### Pressure and the lattice parameter b of H3SeC4 (P2_1/c)

The target is a lattice parameter b of 5.47 Å for H3SeC4 (P2_1/c), within 0.02 Å. To find the pressure that gives it, runs with rVV10 in the unnamed code were made. Calculations can only be run at 0, 1.5, 3 and 6 GPa.

A first run at 0 GPa results in 5.69 Å.

It is known that pressure usually shortens the lattice parameters. As the current value is too high, the next setting is 1.5 GPa, and it gives 5.48 Å. Since the result falls within the tolerance of the target, the search ends.